The task is to find the strain along [001] under uniaxial stress at which RbF (rock salt) has a minimum direct gap of 5.82 eV, to within 0.01 eV. I use WC in Elk for the runs. The geometries come from a prior relaxation carried out with PBEsol. Calculations can be run at -1, 0, +1 and +2 %, but not at values in between or beyond these.

At 0 %, the first calculation yields 5.85 eV. Since the result is too high and one point does not show the direction, I add a run at +1 %. It yields 5.82 eV. The value is within the tolerance, which completes the search in two runs.